## TiCu (P4/nmm): search over pressure for a target product of resistivity and mean free path

Calculations with PBE in VASP were used to find the pressure that brought the product of resistivity and mean free path of TiCu (P4/nmm) to 10.603 ×10⁻¹⁶ Ω m², within 0.020 ×10⁻¹⁶ Ω m². The runs were limited to 0, 2, 4, 6 and 8 GPa. No other settings were possible.

Run 1 was made at 0 GPa and gave 11.001 ×10⁻¹⁶ Ω m².

The first run had used a setting at one end of the range, and its result was too high. Only settings on one side were left, so 2 GPa came next. It gave 10.849 ×10⁻¹⁶ Ω m².

Fitting a straight line to the last two runs gave about 5.2 GPa. The closest setting on hand, 6 GPa, was run next and gave 10.597 ×10⁻¹⁶ Ω m².

That met the target within the tolerance. The search was closed after three runs.